Using GPAW 26.7.0 with rSCAN, we calculate the band gap of 10 crystals that contain phosphorus, one at a time, until one reaches 0.758 eV within 0.070 eV. Before the calculations, the structures were relaxed using PBE. The table below gives the known mean atomic mass of every candidate.

```
candidate   structure  mean atomic mass (u)
Ga2SbP           R-3m                 73.05
Al5BP6             Cm                 27.63
AlGa3In2P6         C2                 54.30
Ga2InP3          P3m1                 57.86
Al4GaAs2P3       Imm2                 42.04
Al2SbP          P-4m2                 51.67
In3SbAsP         P3m1                 95.35
Co2ReWP2       Pmn2_1                 91.64
Nb4Pd3P8        P-4m2                 62.58
Al5Ga3SbP7         Cm                 42.67
```

Since earlier results for crystals that contain phosphorus mostly pair a higher mean atomic mass with a smaller band gap, we choose candidates accordingly.

Al5BP6 comes first, and its band gap is 1.315 eV. The result is above the target. Next is Al5Ga3SbP7, with a higher mean atomic mass of 42.67 u, giving 0.753 eV. This crystal fits the search, and no further candidates need to be checked.